This entry looks for the share of Mo replaced by Ru at which WMo (Amm2) has a volume per atom of 15.1 Å³, within 0.1 Å³. The runs use PBE in SIESTA. Calculations can be run at 0, 33.3, 66.7 and 100 % and at no other settings.

The search starts at 66.7 %. The result there is 15.5 Å³. The value lies above the target. A second point is needed. At 100 %, the result is 15.1 Å³. The result meets the target within the tolerance. No further runs are needed.